Among 10 crystals that contain niobium, we look for one with a volume per atom of 12.461 Å³ within 0.200 Å³. The volume per atom is calculated for one candidate at a time with PBEsol in GPAW 26.7.0.

The mean atomic mass is available for all candidates and appears in the following table.

| candidate | structure | mean atomic mass (u) |
|---|---|---|
| TaNbV2C4 | P4/mmm | 52.97 |
| BaNbMnSb2 | I-4m2 | 105.74 |
| Li2TaNbO6 | P4mm | 38.37 |
| Nb2Cd2O7 | Fd-3m | 47.51 |
| TaNb2Al7Cu | Cm | 56.29 |
| TaNbO5 | Pm | 50.55 |
| NbMoSiC | Pmm2 | 57.24 |
| Ti4Nb3Al9 | P4/mmm | 44.56 |
| LiNb | CsCl type | 49.92 |
| TaNbSi | P3m1 | 100.65 |

Among crystals that contain niobium, a higher mean atomic mass mostly goes with a larger volume per atom. This is known from earlier results. We use it to choose the next candidate. The search starts with TaNbO5, which gives 13.734 Å³. Since the value is too high, Ti4Nb3Al9 is taken next for its lower mean atomic mass of 44.56 u. The result is 15.974 Å³. Ti4Nb3Al9 does not follow the rule of thumb, as its result moved away from the target. Other factors besides the mean atomic mass play a role. Since the value is too high, Li2TaNbO6 is taken next for its lower mean atomic mass of 38.37 u. The result is 12.351 Å³. This value is within the tolerance. The search ends with this crystal, after three runs.